I want the share of Sb replaced by As at which Al2GaInSb4 (Pm) has a lattice parameter a of 7.2321 Å, to within 0.0200 Å. The runs are PBEsol calculations in VASP 6.6.1. Runs are possible at 0, 25, 50 and 75 % only, so I have to work with those points.

First run at 0 %: 7.6253 Å. The first run already sat at an end of the available settings and gave a value that is too high. Only one direction is left to try. I took 50 %, which gives 7.3406 Å. From a straight line through the last two runs the target should lie at about 69 %. At 75 %, the closest I can use, I get 7.2308 Å. The run at 75 % gives 7.2308 Å, which meets the target. I stop here after three runs.